Among 13 crystals that contain sodium, I searched for one with a formation energy within 0.10 eV/atom of -2.30 eV/atom, calculating the candidates one at a time with SevenNet-l3i5 in SevenNet.

The table below lists the volume per atom of each candidate, taken from earlier calculations.

```
candidate              volume per atom (Å³)
NaLiTe2 (P3m1)                       28.596
NaCu3O2 (R-3m)                       14.991
NaTl (Fd-3m)                         28.329
Na6ZnSn2 (C2/m)                      29.058
Na2LiN3O6 (Imm2)                     12.776
NaTaO3 (Amm2)                        12.658
Na3Ta2SbO9 (P-3m1)                   12.523
NaLaHf2O6 (P4/mmm)                   13.831
NaLiTi4O8 (F-43m)                    11.356
Na2MgCl4 (Pbam)                      22.956
NaTa2HO6 (R3)                        12.767
NaLiSe (half-Heusler)                22.773
NaLiSc4Au2O8 (P-1)                   14.018
```

Among crystals that contain sodium, earlier results show that those with a larger volume per atom mostly have a higher formation energy. I used this to guide the choice. The first candidate is NaLiTe2, and its formation energy comes out as -0.68 eV/atom. That is too high, so I turned next to a crystal with a smaller volume per atom: NaCu3O2, whose volume per atom is 14.991 Å³. It gives -0.65 eV/atom. Here the result for NaCu3O2 went against the rule of thumb, away from the target. Since the volume per atom does not settle it, the search continues. Since the result is too high, the next candidate has a smaller volume per atom. I chose NaLiTi4O8 (11.356 Å³), which gives -2.80 eV/atom. A straight line through the last two results puts the target at a volume per atom of about 12.201 Å³. Of the remaining candidates, Na3Ta2SbO9 comes closest (12.523 Å³), and it gives -2.28 eV/atom. This crystal is the one I was looking for.